Task: find the biaxial strain in the (0001) plane at which the density of WSeS (R3m) reaches 9.43 g/cm³, within 0.02 g/cm³. Calculations with GFN1-xTB in tblite 0.8.0 answer this. The available settings are -0.75, 0, +0.75 and +1.5 %, and nothing in between can be run.

Starting at 0 % yields 9.31 g/cm³.

The value so far is too low. Since stretching a crystal usually lowers its density, the next setting is -0.75 %. It gives 9.43 g/cm³.

Here the search ends, since the result is within the tolerance.